**Finding the pressure that gives NaBr (rock salt) a desired minimum direct gap**

Suppose we need the minimum direct gap of NaBr (rock salt) to be 5.56 eV, within 0.03 eV. Calculations with r2SCAN in VASP tell us which pressure achieves this. Calculations are available only at the following settings: 0, 1.5, 3 and 4.5 GPa.

We begin at 3 GPa and obtain 5.41 eV. Being below the target, this result calls for a second run to find the trend. At 4.5 GPa we obtain 5.57 eV. This is within the tolerance, so the search ends here after two runs. Exactly 5.56 eV would correspond, by interpolation between the runs, to about 4.41 GPa.